We determine at what share of I replaced by Br the mean nearest-neighbour distance of NaI (rock salt) comes to 2.9566 Å within a tolerance of 0.0100 Å. The calculations are carried out with PBEsol in VASP. Only the settings 0, 25, 50, 75 and 100 % are admissible in the runs, which means that the search proceeds over these values alone.

At 50 %, the starting point of the search, the result is 3.0848 Å. The result lies above the target. One run alone does not reveal the direction in which to move, so we try 75 % next and obtain 3.0282 Å.

The last step went in the right direction but not far enough, so we continue further to 100 %, which gives 2.9577 Å. The result therefore agrees with the target of 2.9566 Å within the tolerance, and no further runs are needed.